This entry determines the share of Te replaced by Se at which CdTe (zinc blende) attains a Young's modulus of 36.44 GPa, within a tolerance of 0.10 GPa. The calculations use PET-MAD-S 1.6 and were run in UPET. The available settings are restricted to 0, 25, 50, 75 and 100 %, and no intermediate values can be computed.

The search begins at 0 %, where the value obtained is 24.47 GPa. The search began at a setting at the edge of the range, where the value proved too low. This leaves settings on a single side, of which 50 % comes next. Its result is 36.75 GPa. Since the results at 0 % and 50 % lie on either side of the target, a setting between them, 25 %, is chosen next. The value obtained is 36.50 GPa. The deviation from the target is within the tolerance, and the search ends here. Interpolated between the runs, the exact target of 36.44 GPa lies at approximately 24.9 %.